We seek the strain along [100] under uniaxial stress at which the Fermi velocity of Eu2TeS (P4/mmm) comes to 1.973 ×10⁵ m/s, within 0.010 ×10⁵ m/s. Each run is a calculation with PBEsol in PySCF. Runs are possible at 0, +1, +2 and +3 % and at no other setting.

Starting at +3 %, we obtain 1.769 ×10⁵ m/s. The opening run sat at one end of the range of settings. Its value is too low. This leaves only the settings on one side. The search continues with +2 %, which yields 1.824 ×10⁵ m/s. A straight line through the last two runs reaches the target at about −0.7 %. The nearest available setting is 0 %, and it gives 1.967 ×10⁵ m/s. This value is close enough to the target of 1.973 ×10⁵ m/s. No further run is needed.

The runs discussed so far are summarised in the table below, in the sequence in which they were performed.

```json
[
  {"strain (%)": 3, "mean Fermi velocity (×10⁵ m/s)": 1.769},
  {"strain (%)": 2, "mean Fermi velocity (×10⁵ m/s)": 1.824},
  {"strain (%)": 0, "mean Fermi velocity (×10⁵ m/s)": 1.967}
]
```